Among 11 crystals with the rock-salt structure, a crystal with a band gap of 2.619 eV, within 0.300 eV, was sought. Candidates were calculated one after another with HSE06@PBE in GPAW 26.7.0. Structural relaxation had been carried out earlier with a different method, LDA.

Each candidate was listed with its mean atomic mass, which was known beforehand.

| candidate | mean atomic mass (u) |
|---|---|
| LiF | 13 |
| CaO | 28 |
| AgI | 117 |
| BaTe | 132 |
| SrO | 52 |
| BaO | 77 |
| BaSe | 108 |
| KF | 29 |
| BaS | 85 |
| NaF | 21 |
| MgO | 20 |

Earlier results for crystals with the rock-salt structure had shown that those with a higher mean atomic mass mostly had a smaller band gap. This guided the choice of candidates.

The search started with SrO, for which the result was 5.012 eV. A result that high called for a higher mean atomic mass. The next candidate, BaS, with a mean atomic mass of 85 u, gave 3.011 eV. The result exceeded the target, and BaSe, whose mean atomic mass was 108 u, was chosen for its higher mean atomic mass. It gave 2.685 eV. This crystal met the tolerance, and the search stopped after three runs.